**Choosing one of the crystals of space group P6/mmm by its transverse speed of sound**

In this part I wanted to find out which of 11 crystals of space group P6/mmm has a transverse speed of sound of 2.25 km/s, within 0.20 km/s. I calculated the transverse speed of sound for one candidate at a time with r2SCAN in VASP.

Since the mean atomic mass was already available for all candidates, I collected it in this table.

```
candidate  mean atomic mass (u)
YB2                        36.8
SrHg2                     162.9
Ti                         47.9
WO3                        58.0
NbB2                       38.2
VB2                        24.2
ScNbB4                     30.2
MoB2                       39.2
Zr                         91.2
TiNbB4                     30.7
RhPb                      155.1
```

Since earlier results for crystals of space group P6/mmm show that a higher mean atomic mass mostly means a lower transverse speed of sound, I used the mean atomic mass to decide where to look next.

I began the search with YB2 and obtained 5.59 km/s. Since the result was above the target, I moved to a higher mean atomic mass and tried Zr (91.2 u), which gave 2.80 km/s. To bring the result down, I went to RhPb, which has a higher mean atomic mass (155.1 u). Its result was 2.13 km/s. That meets the target of 2.25 km/s within the tolerance, so this is the crystal I wanted, found after three runs.